For W3MoTe2Se6 (Pm), a mean nearest-neighbour distance of 2.5612 Å is wanted, with a tolerance of 0.0006 Å. The biaxial strain in the (001) plane is changed from run to run, and the mean nearest-neighbour distance is calculated each time with SevenNet-l3i5+D3(BJ) in SevenNet 0.13.0. Calculations can be run only at the following settings: -2.4, -1.6, -0.8 and 0 %.

To begin with, a calculation is made at 0 %. It gives 2.5684 Å. A value that is too high has been obtained. As stretching a crystal usually moves its atoms apart, the next run is made at -0.8 %. This run yields 2.5646 Å. By a linear estimate through the last two points, about -1.52 % would be needed. The run is therefore made at -1.6 %, the nearest available setting, and gives 2.5609 Å. The target is therefore met within the tolerance, and the search ends here after three runs.